Using rev-vdW-DF2 in VASP 6.6.1, we searched for the biaxial strain in the (0001) plane at which the band gap of Mo4Te7Se (P3m1) equalled 0.219 eV within 0.010 eV. Calculations were limited to the settings 0, +0.5, +1 and +1.5 %.

A first run was made at 0 %. It gave 0.457 eV. With the first run at the end of the available range and its result too high, every remaining candidate lay on one side. We took +0.5 % next and obtained 0.376 eV.

A straight line through the last two runs reached the target at about +1.47 %. The nearest available setting was +1.5 %, which gave 0.223 eV. With 0.223 eV at +1.5 %, the target of 0.219 eV was met after three runs.

All runs from this exercise are collected in the following table in the order in which they were made.

| strain (%) | band gap (eV) |
|---|---|
| 0 | 0.457 |
| 0.5 | 0.376 |
| 1.5 | 0.223 |